We look for a crystal with a Debye temperature of 541.14 K, within 30.00 K, among 11 crystals of space group R-3m. Candidates are calculated one at a time with PET-OMAD-S, using UPET.

Previous calculations provide the volume per atom for all candidates, summarised here.

```
candidate,volume per atom (Å³)
ZnPbTe2,27.52
ScZr2B6,9.99
Hf2VB6,9.11
LiYS2,19.59
LuZr2B6,10.23
Ta2Nb3C5,11.00
TiMo3,15.25
Pb2HN,17.19
RbLaSe2,33.17
TiW4,15.61
Ti2VB6,8.12
```

In earlier results for crystals of space group R-3m, the volume per atom and the Debye temperature mostly move in opposite directions, so that a larger volume per atom tends to mean a lower Debye temperature. The candidates are picked with this in mind. First, ZnPbTe2 is calculated, giving 165.52 K. This is too low, so the next candidate has a smaller volume per atom: Pb2HN, whose volume per atom is 17.19 Å³. It gives 264.42 K. Since the value is too low, the next choice is LuZr2B6, with a smaller volume per atom of 10.23 Å³. The result is 766.43 K. A linear estimate puts the target at a volume per atom of about 13.35 Å³. Of the remaining crystals, TiMo3 comes closest with 15.25 Å³, and its calculation gives 373.45 K. A linear estimate from the last two results places the target near a volume per atom of 13.11 Å³. The closest remaining candidate is Ta2Nb3C5 (11.00 Å³), which gives 546.90 K. That value is close enough to 541.14 K, so this crystal is the one sought, found after five runs.